# The pressure that brings Ta4VC5 (C2/m) to a chosen density

Which pressure puts the density of Ta4VC5 (C2/m) at 12.927 g/cm³, allowing 0.020 g/cm³ either way? Runs with MACE-MPA-0 in MACE 0.3.16 provide the answer. Runs were possible at a fixed set of values, namely 0, 3, 6 and 9 GPa.

A first run at 6 GPa returns 13.033 g/cm³.

The value stands too high at this point. Because pressure raises the density, the right move is clear. The search goes to 3 GPa. There it finds 12.926 g/cm³. That counts as a match for 12.927 g/cm³. The search stops after two runs.